The aim was a density of 4.485 g/cm³ for CuScO2 (R-3m), within 0.010 g/cm³, by adjusting the biaxial strain in the (11-20) plane. All runs were rigid-ion Morse calculations in LAMMPS. The set-up only allows runs at 0, +1.5, +3 and +4.5 %, so I can't check any intermediate values.

I started at 0 %, which gave 4.584 g/cm³. Because stretching a crystal usually lowers its density, a value that is too high tells you which side of the range to search. I therefore went to +3 % and got 4.395 g/cm³.

A straight line through the last two runs reaches the target at about +1.6 %. The nearest available setting is +1.5 %, which gave 4.491 g/cm³. That falls within the tolerance, so no further runs were needed.

I've listed every run below in the order it was carried out.

| strain (%) | density (g/cm³) |
|---|---|
| 0 | 4.584 |
| 3 | 4.395 |
| 1.5 | 4.491 |